The question was at which share of P replaced by C TaWMoP3 (Cm) would have a lattice parameter c of 6.409 Å, to within 0.004 Å. Calculations with PET-OMAD-S in UPET were used to answer it. Runs were possible only at the settings 0, 5.56, 11.11 and 16.67 %, so the calculations were limited to these values.

At 5.56 %, the first calculation gave 6.435 Å. The value was above the target. Since one run could not show the direction, a second run was made at 0 %, which gave 6.457 Å. The last two runs, joined by a straight line, pointed to about 12.1 %. Since the nearest available setting was 11.11 %, the run was made there. It gave 6.411 Å. The result was within the tolerance, and the search ended here after three runs.